### A search among crystals that contain lutetium for a chosen volume per atom

The search covered 9 crystals that contain lutetium, and the aim was a volume per atom of 8.38 Å³, within 0.30 Å³. The volume per atom was obtained for each candidate in turn with MACE-MPA-0 in MACE. Already known for all candidates was the mean atomic mass, as shown in the following table.

```
candidate  structure  mean atomic mass (u)
LuCuO2          R-3m                 67.63
Lu2ScTiO6       I4/m                 53.88
LuAl2BiO6      Fm-3m                 53.39
LuSc2AlO6         R3                 38.79
Lu2ScGaO6      P-6m2                 56.06
LuScSe3         R-3c                 91.37
LuH3O3          P6_3                 32.28
LaLuN2        P4/mmm                 85.47
CeLu2H9        P-3m1                 41.59
```

Among crystals that contain lutetium, a higher mean atomic mass had mostly gone with a larger volume per atom in earlier results. The choice of candidates followed this trend.

1. A first calculation, for LuSc2AlO6, gave a volume per atom of 11.40 Å³.
2. The result exceeded the target, and a candidate with a lower mean atomic mass was chosen, LuH3O3 at 32.28 u. This gave 8.27 Å³.

The crystal examined last was accordingly the one being looked for.